## Identification among copper-doped crystals that contain oxygen of a crystal with a given maximum gap near the Fermi level

The question addressed here is which of 8 copper-doped crystals that contain oxygen reaches a maximum gap near the Fermi level of 2.118 eV, with a tolerance of 0.060 eV. It is answered by calculating the maximum gap near the Fermi level with HSE06 in the unnamed code, candidate by candidate. The following table lists the change in volume per atom of the candidates, taken from previous calculations.

| candidate | crystal structure | defect | change in volume (%) |
|---|---|---|---|
| LiTaO3 | R3c | Cu-doped, cell of 70 atoms | 0.5 |
| Ni2SiO4 | spinel | Cu-doped, cell of 28 atoms | 0.3 |
| Si2N2O | Cmc2_1 | Cu-doped, cell of 40 atoms | 1.3 |
| BiFeO3 | R3c | Cu-doped, cell of 40 atoms | −1.0 |
| GeO2 | P4_12_12 | Cu-doped, cell of 24 atoms | −0.3 |
| Ga2O3 | C2/m | Cu-doped, cell of 30 atoms | 0.1 |
| TiO2 | I4_1/amd | Cu-doped, cell of 54 atoms | −0.3 |
| In2O3 | R-3c | Cu-doped, cell of 30 atoms | −2.2 |

Earlier results for copper-doped crystals that contain oxygen show that those with a larger change in volume per atom mostly have a larger maximum gap near the Fermi level. This trend guides the choice of the next candidate.

Cu-doped Ni2SiO4 is taken as the starting candidate, and its maximum gap near the Fermi level is found to be 2.760 eV. With the value too high, Cu-doped GeO2 is chosen next for its smaller change in volume per atom of −0.3 %. The calculation returns 2.722 eV. Too high, so Cu-doped BiFeO3 is tried next, with a smaller change in volume per atom of −1.0 %. Its result is 2.078 eV. This crystal therefore meets the target of 2.118 eV within the tolerance and is the one sought.